Share of Ge replaced by Sn as a handle on the mean nearest-neighbour distance of Si3Ge3N8 (Cc)

The question is at which share of Ge replaced by Sn the mean nearest-neighbour distance of Si3Ge3N8 (Cc) reaches 1.7842 Å, within 0.0020 Å. I answered it with PBEsol calculations in VASP. Only 0, 33.3, 66.7, 83.3 and 100 % are available as settings for the runs, so intermediate values can't be checked directly.

First run: 33.3 %, giving 1.7705 Å. Too low. With only one point it isn't clear which way to move, so I tried 0 % next and got 1.7595 Å. Since the step went the wrong way, I tried 83.3 % on the other side instead, which gives 1.7968 Å. From the last two runs, a linear estimate gives about 55 %. The next run is at 66.7 %, the closest setting available, and it gives 1.7847 Å. That sits within the tolerance of the target, so no further runs are needed. Total: four runs.